Here we're looking for the biaxial strain in the (001) plane that gives Na4Au3 (Cmmm) a mean nearest-neighbour distance of 2.841 Å, within 0.001 Å. The calculations are done with PBEsol in Quantum ESPRESSO. Keep in mind that the choices are -0.5, 0, +0.5 and +1 %. We can't do a run at any other setting.

Our first run is at 0 %, and it comes out at 2.837 Å. That's too low, and from one run we can't tell which way to go, so we try +0.5 %. It gives 2.833 Å. A straight line through the last two runs hits the target at about −0.50 %. The nearest setting we can use is −0.5 %, which gives 2.841 Å. This is close enough to 2.841 Å, within the tolerance, so the search is done after three runs.